## A search among sheets that contain germanium for a specified electron affinity

This brief records a search among 11 sheets that contain germanium for an electron affinity of 2.244 eV (tolerance 0.100 eV). Each candidate is calculated in turn with VASP at the HSE06 level. All calculations start from geometries previously relaxed with PBE.

For each candidate, the band gap has already been calculated. These values are as follows.

```
candidate	band gap (eV)
SrGeO2	2.9
GeSn2Se6	1.1
GeBiSbS4	1.5
GeAs	2.1
GeSnSe4	0.9
Sc2GeTe4	1.5
Ge4SeS3	2.1
GeSnS4	1.8
GeSnS2	2.3
GeSiC2	3.1
GeSe2	1.5
```

In earlier results for sheets that contain germanium, the band gap and the electron affinity mostly move in opposite directions, so that a larger band gap tends to accompany a smaller electron affinity. This informs the choice of candidate. GeSnS4 is calculated first. Its electron affinity is 5.367 eV. Being too high, the last result points to a larger band gap. GeSiC2, with 3.1 eV, is calculated next and gives 2.306 eV. This crystal therefore meets the requirement, and the search concludes after two runs.